Computational search for a given formation energy in crystals that contain tellurium

Among 13 crystals that contain tellurium, one with a formation energy of −0.281 eV/atom, within 0.010 eV/atom, is sought. The formation energy is calculated for one candidate at a time at the PBE+D3 level with CP2K 2026.2. For every candidate, the mean atomic mass is already available and is listed below.

```
candidate    structure  mean atomic mass (u)
MgZn2Te3          Imm2                 89.64
ZnPbTe2           P3m1                131.94
Cd3Te2Se            Cm                111.90
LiIn2AgTe4         I-4                106.86
Zn4TeSe2S         P3m1                 72.39
MgZn2Te3         I-4m2                 89.64
Cd7HgTe2Se6       Amm2                107.28
CdHg2Te3         I-4m2                149.40
Li2HgSiTe4       I-42m                 94.12
Bi6TeSe5          P3m1                148.03
In6Te4Se3S2         Cm                100.02
Sb4Te3Se2S          Cm                105.98
LiGa2AgTe4         I-4                 95.58
```

For crystals that contain tellurium, it is known from earlier results that the formation energy is mostly higher where the mean atomic mass is higher. This relation is applied when candidates are chosen. A value of −0.558 eV/atom is obtained for MgZn2Te3 (I-4m2), the first candidate. Since this result is too low, a crystal with a higher mean atomic mass is selected next: ZnPbTe2, with 131.94 u, which gives −0.372 eV/atom. The value falls short of the target, so a candidate with a higher mean atomic mass is chosen. For Bi6TeSe5 (148.03 u), −0.275 eV/atom is obtained. This result is within the tolerance, so this crystal was identified as the one sought.